We search for the biaxial strain in its plane that brings the mean nearest-neighbour distance of MoO2 (single layer) to 2.098 Å, within 0.001 Å, using SevenNet-0 calculations in SevenNet. Runs can be made at 0, +1, +2 and +4 % and at no other settings.

A first run at 0 % gives 2.070 Å. The current value is too low, and stretching a crystal usually moves its atoms apart. The search therefore moves to +1 %, which yields 2.076 Å. A straight line through the two latest results meets the target near +4.7 %, so +4 % is run next. It gives 2.098 Å. With the target of 2.098 Å met within tolerance, no further run is needed. The search took three runs.